Locating a crystal with a chosen electron affinity among films with (010) faces

We look for a crystal among 16 films with (010) faces whose electron affinity is 4.64 eV, to within 0.10 eV. Each candidate is calculated separately with revPBE, using GPAW 26.7.0. We took the crystal structures from an earlier relaxation with PBEsol. Previous calculations provide the band gap of all candidates, and we summarise them in the table that follows.

```
candidate           crystal structure    film  band gap (eV)
Al3Ga2AsP4(010)                    Cm   5.8 Å            0.4
Si2GeN4(010)                   P2_1/m   4.4 Å            0.8
TiGeO4(010)                      Cmmm  12.9 Å            1.4
AlGa3As2P2(010)                    Cm   9.8 Å            0.9
Al2SiGeO7(010)                     Cm  11.8 Å            3.1
Na2CdSnSe4(010)                  C2/m   9.9 Å            0.5
Li2PdO2(010)                     Immm   7.6 Å            1.1
Na2CuF4(010)                   P2_1/c  13.8 Å            1.1
SiO2(010)                      Pna2_1  10.6 Å            4.0
HfO2(010)                      P2_1/c  10.3 Å            1.7
Li2AgCl3(010)                    Immm   5.2 Å            3.3
MgZn2O3(010)                     Imm2  19.4 Å            1.6
Ge3Sn3Te3SeS2(010)                 Cm   6.2 Å            0.6
ZrHfO4(010)                      Pmmn   3.6 Å            3.7
Ga5As3P2(010)                      Cm   5.9 Å            0.3
Sc2GaN3(010)                     Immm   8.9 Å            0.9
```

Earlier results for films with (010) faces show that those with a larger band gap mostly have a smaller electron affinity. This guides the choice of the next candidate.

For Li2PdO2(010), the first candidate, the electron affinity is 2.75 eV. Too low. The next candidate should have a smaller band gap, so we take Ga5As3P2(010), whose band gap is 0.3 eV. Result: 4.68 eV. Hence this crystal is the one we set out to find, and the search ends.